### Finding the isotropic strain that gives ZnTe (zinc blende) the wanted band gap

For ZnTe (zinc blende), the band gap should come to 1.21 eV, within 0.03 eV, and the task is to find the isotropic strain that does this. Calculations are made with PBEsol in the unnamed code. Runs are possible only at the following settings: -2.62, 0, +0.78 and +2.12 %.

The first run, at +0.78 %, gives 1.12 eV. The value is too low, but one point does not show the direction. I try −2.62 % next, which gives 1.62 eV. A linear estimate from the last two points puts the target near +0.17 %. I run at 0 %, the closest setting, and get 1.23 eV. This meets the target of 1.21 eV within the tolerance, which ends the search.